Among 9 crystals of space group C2/m, I searched for one with a transverse speed of sound of 4.00 km/s, to within 0.08 km/s, calculating candidates one by one with rigid-ion Morse in LAMMPS 22 Jul 2025. The mean atomic mass is already known for every candidate and is listed below.

| candidate | mean atomic mass (u) |
|---|---|
| GeO2 | 34.9 |
| Sr4GeSnO8 | 47.8 |
| Li2TiCoO4 | 23.1 |
| Mg4ZnO5 | 24.3 |
| Al4SiO8 | 20.3 |
| Ca2Ge3O8 | 32.8 |
| Sr3Ca2O5 | 42.3 |
| Si6GeSnO16 | 25.7 |
| MgSiO3 | 20.1 |

For crystals of space group C2/m, earlier results suggest that the transverse speed of sound is mostly lower when the mean atomic mass is higher. I pick the next candidate with this in mind. For Al4SiO8, the first candidate, I get 5.24 km/s. That is too high, so I take a crystal with a higher mean atomic mass: GeO2, with 34.9 u. It gives 4.37 km/s. Going by a straight line through the last two results, the target lies near a mean atomic mass of 41.1 u. The closest remaining candidate is Sr3Ca2O5, at 42.3 u, which gives 3.30 km/s. This entry ends the search. Judging by the computed values and the rule I followed, the target crystal would need a mean atomic mass from 34.9 u to 42.3 u. I could not find an untried candidate within those bounds. Of all results, GeO2's 4.37 km/s was the closest.